Searching crystals of space group I-42m for a target volume per atom

The question is which of 11 crystals of space group I-42m reaches a volume per atom of 12.28 Å³, within 0.50 Å³. I compute the candidates one by one with SevenNet-0 in SevenNet 0.13.0.

The table gives the known mean atomic mass of each candidate.

| candidate | mean atomic mass (u) |
|---|---|
| RbV2SbO6 | 41 |
| Cu2HgSnS4 | 72 |
| HfTi3O8 | 38 |
| CaRu2PbO6 | 55 |
| ZrZnCu2Se4 | 75 |
| K2CaSiO4 | 26 |
| BaHf2SnO6 | 71 |
| CoAg2SnS4 | 65 |
| BaSrRu2O6 | 52 |
| ZnAg2PbS4 | 77 |
| ZrHf2SnO8 | 58 |

In earlier results for crystals of space group I-42m, the volume per atom mostly rises with the mean atomic mass, so a higher mean atomic mass points to a larger volume per atom. I picked candidates on that basis. CoAg2SnS4 comes first, and its volume per atom is 22.59 Å³. Too high, so next comes HfTi3O8 with a lower mean atomic mass of 38 u, giving 10.41 Å³. A linear estimate gives a mean atomic mass of about 42 u. The nearest remaining candidate is RbV2SbO6 with 41 u, and its result is 12.00 Å³. So this crystal is the one I was looking for, found after three runs.